Here the goal is a minimum direct gap of 2.375 eV for CdP2 (Pna2_1), to within 0.008 eV, by adjusting the biaxial strain in the (001) plane. I did the calculations with HSE06 in the unnamed code. Keep in mind that I can only compute at -2.4, -1.2, 0, +1.2 and +2.4 %.

My first run was at 0 %, which gives 2.430 eV.

The value is above the target, and with a single point I can't tell the direction, so I tried +2.4 % next, which gives 2.465 eV.

Fitting a straight line to the last two points puts the target near −3.8 %, so I ran the closest available setting, −2.4 %, and got 2.314 eV.

The target lies between the results at −2.4 % and 0 %, so I tried −1.2 %, which is in between. It gives 2.377 eV.

With 2.377 eV at −1.2 %, the target of 2.375 eV is met after four runs.

An interpolation between the runs puts the exact value of 2.375 eV at about −1.24 %.